Searching crystals of space group I4mm that contain oxygen for a target density

Goal: find, among 8 crystals of space group I4mm that contain oxygen, a crystal whose density is 7.3 g/cm³ within 0.1 g/cm³. Calculations use PET-OMat-S in UPET, one candidate at a time. Candidates and their known mean atomic mass:

| candidate | mean atomic mass (u) |
|---|---|
| NbWO5 | 50.96 |
| SrZnOsO4 | 58.18 |
| Sr3TiMoO7 | 43.22 |
| WSnO5 | 54.65 |
| SmCuBiO4 | 69.55 |
| TaSbO5 | 54.67 |
| WGeO5 | 48.07 |
| WSiO5 | 41.70 |

Guiding the choice: in earlier results for crystals of space group I4mm that contain oxygen, those with a higher mean atomic mass mostly had a higher density.

1. A first calculation on WGeO5 returns 4.8 g/cm³.
2. With the value too low, SrZnOsO4 comes next for its higher mean atomic mass of 58.18 u, and it gives 7.2 g/cm³.

Close enough to 7.3 g/cm³. This crystal is the one, found after two runs.